Candidates for a given effective hole mass from crystals of three elements

Among 15 crystals of three elements, which one has an effective hole mass of 0.17 mₑ? The tolerance is 0.03 mₑ. Candidates are calculated one after another with r2SCAN+D3(BJ) in VASP 6.6.1. The minimum direct gap of each candidate is known from earlier calculations. The values are listed below.

```
candidate         structure  minimum direct gap (eV)
HfTiS4                 P3m1                     0.78
Si3GeS8               I-42m                     1.83
Ba2AuP              Heusler                     1.14
RbCdCl3    cubic perovskite                     3.26
Mo4TeSe7                 Cm                     1.25
LiSbSe2                R-3m                     0.86
In2TeSe               P-6m2                     0.40
Sb4Se3S3             Pmn2_1                     1.31
B2PN                 Pmc2_1                     1.21
Mo2Se3S                P3m1                     1.21
In4SeS3               P-3m1                     1.17
WSeS                     Pm                     1.36
Ga4Te3Se               P3m1                     0.73
Mo4SeS7                  Cm                     1.54
GaIn3Te4                 Pm                     0.60
```

The choice of candidates follows a trend seen in earlier results for crystals of three elements. In these, a larger minimum direct gap usually comes with a larger effective hole mass. The calculation for Ba2AuP comes first. It yields 0.26 mₑ. The result exceeds the target. So we choose LiSbSe2, whose minimum direct gap is smaller at 0.86 eV. Its result is 0.66 mₑ. The result for LiSbSe2 moved away from the target, against the rule of thumb. So minimum direct gap is not all that counts. To bring the value down I go to a smaller minimum direct gap: In2TeSe at 0.40 eV gives 0.15 mₑ. This is the crystal that was looked for. No further candidates need to be checked.